# A search among crystals that contain magnesium for a given density

Among 10 crystals that contain magnesium, a crystal is sought whose density lies within 0.10 g/cm³ of 10.08 g/cm³. The density is obtained candidate by candidate from PBE calculations in VASP. For all candidates the mean atomic mass is available in advance. The values are as follows.

\begin{tabular}{lr}
\hline
candidate & mean atomic mass (u) \\
\hline
Mg2ZrH6 (Fm-3m) & 16.21 \\
Mg8H (I-4m2) & 21.72 \\
Mg5Te2 (R3m) & 53.82 \\
Mg5ZnO6 (C2) & 23.57 \\
MgPtS3 (P-6m2) & 63.11 \\
MgO (Pnma) & 20.15 \\
MgI2 (P-1) & 92.70 \\
Mg2C3 (P-3m1) & 16.93 \\
MgRe (P6/mmm) & 105.26 \\
MgH2 (Cmmm) & 8.77 \\
\hline
\end{tabular}

For crystals that contain magnesium, a higher mean atomic mass has mostly been accompanied by a higher density in earlier results. This relation is used to direct the search. The first candidate is MgH2, whose density comes out as 0.78 g/cm³. The last result is too low, so a crystal with a higher mean atomic mass was taken next: MgRe, with a mean atomic mass of 105.26 u. It gave 10.03 g/cm³. This crystal meets the requirement, and the search is accordingly closed.